The shear strain between [010] and [001] required for a target band gap in Si5Ge (Pm)

At which shear strain between [010] and [001] does Si5Ge (Pm) attain a band gap of 0.81 eV, to within 0.01 eV? This was determined from HSE06@PBE calculations performed with GPAW. The structures entering these calculations had been optimized with PBEsol. Calculations are available only at the following settings: 0, +1.2, +2.4 and +3.6 %.

We began at +2.4 %, which yields 0.90 eV.

As the result lies above the target and a single run does not indicate which way to proceed, we tried +1.2 %, which gives 0.98 eV.

A linear estimate from the last two results places the target near +3.8 %. At the closest available setting, +3.6 %, we obtain 0.80 eV.

The tolerance is thus satisfied, and the search terminates after three runs.